**Choice of strain along [100] under uniaxial stress for a target density in TiMo3Ge8 (Pm)**

The task in this entry is to find the strain along [100] under uniaxial stress at which the density of TiMo3Ge8 (Pm) comes to 8.241 g/cm³, with a tolerance of 0.006 g/cm³. I use PET-OMAD-S in UPET 0.3.1. Only the settings -3, -2, -1 and 0 % are open to calculation.

A first calculation at 0 % yields 8.126 g/cm³. With the value too low at this point, I use the fact that stretching a crystal usually lowers its density. Accordingly I run -1 % next, which gives 8.164 g/cm³. On a straight line through the last two runs the target lies at about -3.0 %, so I go to -3 %, the nearest setting on offer. It gives 8.238 g/cm³. This meets the target of 8.241 g/cm³ within the tolerance, so no further run is needed.